Search over pressure for LaC2 (I4/mmm). Goal: mean nearest-neighbour distance 1.7277 Å ± 0.0010 Å. Each run uses PBEsol in VASP 6.6.1. The available settings are limited to 0, 2.5, 5, 7.5 and 10 GPa.

First run, at 7.5 GPa: 1.7194 Å. The value is too low. Since pressure usually brings the atoms closer together, the next setting is 2.5 GPa, which gives 1.7302 Å. The results at 2.5 GPa and 7.5 GPa enclose the target, so 5 GPa, which lies between them, is tried next. Result: 1.7246 Å. The search ends without a match. Settings 2.5 GPa and 5 GPa are adjacent and bracket the target of 1.7277 Å. Neither result is within tolerance. Closest: 2.5 GPa, with 1.7302 Å. A straight line between them gives about 3.6 GPa.

The table gives every run in chronological order.

| pressure (GPa) | mean nearest-neighbour distance (Å) |
|---|---|
| 7.5 | 1.7194 |
| 2.5 | 1.7302 |
| 5 | 1.7246 |